## Screening of crystals that contain germanium for longitudinal speed of sound

Which of 14 crystals that contain germanium has a longitudinal speed of sound of 6.001 km/s, within 0.100 km/s? The longitudinal speed of sound is calculated for one candidate at a time with MACE-MPA-0+D3(BJ) in MACE 0.3.16. Earlier calculations provide the volume per atom for every candidate, as shown below.

```
candidate    structure  volume per atom (Å³)
Sr2HfGeO6        Fm-3m                 12.38
Ge3Sn3N8          Imm2                 11.61
SiGeSn2O8         Pmmm                 10.49
ZrHfSiGeO8         I-4                 10.26
Hg2GeSnP4          I-4                 23.58
TiZn2GeO6           R3                 10.30
Hf4Si3GeO16      P-43m                 23.77
Mg6SiGeSn         Imm2                 22.02
SiGeO4            Cmmm                  8.72
Be2SiGeAs3P         P1                 18.45
Ca6SiGeO2        Fm-3m                 20.96
Zr3Ge3N8          Imm2                 12.12
HfSi2GeO8          P-1                  9.29
Mg2SiGeO6           R3                  9.34
```

Earlier results for crystals that contain germanium show that those with a larger volume per atom mostly have a lower longitudinal speed of sound, which guides the choice of candidates.

Sr2HfGeO6 is taken first and gives 6.699 km/s. To lower the result, Be2SiGeAs3P, with a larger volume per atom of 18.45 Å³, is calculated next: 6.048 km/s. This meets the target of 6.001 km/s within the tolerance, so the crystal is the one looked for.